**Finding a crystal with a given mean nearest-neighbour distance among crystals of four elements**

This search asks which of 8 crystals of four elements reaches a mean nearest-neighbour distance of 1.9816 Å, within 0.0500 Å. We use LDA in VASP and calculate one candidate at a time.

Here are the candidates with their mean atomic mass, which is known in advance.

| candidate | structure | mean atomic mass (u) |
|---|---|---|
| MgZnSi2O6 | R3 | 24 |
| K5AuBiP | P6_3mc | 79 |
| NaAg2PS4 | I-4 | 50 |
| Ti4ZnPbN2 | P-6m2 | 62 |
| Y2ZrSiO7 | Cm | 37 |
| GaIn5As5P | Pm | 87 |
| RbPbI2Br | Pmmm | 125 |
| Li5GaTeN2 | P4/mmm | 29 |

For crystals of four elements, earlier results show that the mean atomic mass and the mean nearest-neighbour distance mostly rise together, so that a higher mean atomic mass goes with a larger mean nearest-neighbour distance. We used this trend to pick the next candidate. Our first choice is MgZnSi2O6, with a calculated mean nearest-neighbour distance of 1.8047 Å. Since we are below the target, we look for a higher mean atomic mass. For Y2ZrSiO7 it is 37 u, and the result is 1.8468 Å. From a linear estimate based on the last two results, a mean atomic mass of about 79 u should reach the target. The best match left is K5AuBiP, at 79 u, which gives 2.9881 Å. Drawing a straight line through the last two results, we expect the target near a mean atomic mass of 42 u. The closest remaining candidate is NaAg2PS4 (50 u), which yields 2.2352 Å. At this point the search comes to an end. The rule and the results so far call for a mean atomic mass between 37 u and 50 u, but every candidate still untried lies outside that range. The closest value obtained was 1.8468 Å, for Y2ZrSiO7.